## On the strain along [0001] under uniaxial stress required for a specified band gap in ZnBeS2 (P3m1)

This section seeks the strain along [0001] under uniaxial stress for which ZnBeS2 (P3m1) attains a band gap of 2.92 eV, allowing a deviation of 0.01 eV. The band gap is calculated with PBEsol using GPAW 26.7.0. Runs were possible at -2, -1, 0, +1 and +2 % only, and the discussion below is confined to these settings.

Beginning at 0 %, the first run returns 3.08 eV.

This value is above the target, and a single run does not reveal in which direction the setting should change. A second calculation is therefore made at -1 %, giving 3.13 eV.

Since the change went the wrong way, the setting is moved to the opposite side, to +1 %. The result there is 3.02 eV.

The straight line defined by the last two results crosses the target at roughly +2.8 %. The run at +2 %, the nearest setting, gives 2.92 eV.

This is sufficiently close to the target value of 2.92 eV, and the search ends here.